### Finding the pressure at which LiNbO3 (R-3) reaches a target maximum zone-centre phonon frequency without LO shift

The aim is the pressure that brings the maximum zone-centre phonon frequency without LO shift of LiNbO3 (R-3) to 799.44 cm⁻¹, within 1.00 cm⁻¹. Calculations with PBEsol in Quantum ESPRESSO answer this. Calculations are available only at 0, 4, 8 and 12 GPa.

The first run, at 0 GPa, gives 774.52 cm⁻¹. The value from the first run, made at an extreme setting, is below the target. The search therefore moves to the settings on one side, starting with 8 GPa, which gives 791.75 cm⁻¹. A straight line through the last two runs reaches the target at about 11.6 GPa. The nearest available setting, 12 GPa, gives 799.63 cm⁻¹. This lies within tolerance, so the search stops after three runs.